## A crystal with a set ionisation energy among films with (110) faces

The task is to find a crystal with an ionisation energy of 5.513 eV, within 0.070 eV, among 10 films with (110) faces. Calculations run one by one with vdW-DF-cx in SIESTA. Relaxation of the structures preceded these runs and used PBE. Table of band gaps, one per candidate, from earlier calculations:

| candidate | crystal structure | film | band gap (eV) |
|---|---|---|---|
| Na2HgO2(110) | I4/mmm | 7.4 Å | 1.93 |
| B3AsP2(110) | – | 10 Å, As at the surface | 0.63 |
| SiGeO4(110) | C222_1 | 5.1 Å | 4.24 |
| HfGeTe4(110) | Cmc2_1 | 7.7 Å | 0.45 |
| Y2Si2O7(110) | C2/m | 10.8 Å | 4.33 |
| B3P2N(110) | – | 10 Å, N at the surface | 0.73 |
| Li2Te(110) | antifluorite | 11.5 Å | 2.97 |
| BP(110) | – | 10 Å, P at the surface | 0.52 |
| AgPS3(110) | C2/m | 22.6 Å | 1.39 |
| Al2O3(110) | C2/m | 11.4 Å | 3.18 |

For films with (110) faces, earlier results link band gap and ionisation energy. A larger band gap mostly means a higher ionisation energy. The next candidate is chosen on that basis.

The search starts with HfGeTe4(110), which gives 4.758 eV.

The value is too low, so the search moves to a larger band gap. AgPS3(110) has 1.39 eV, and its result is 5.505 eV.

This is the crystal the search was for. The search ends.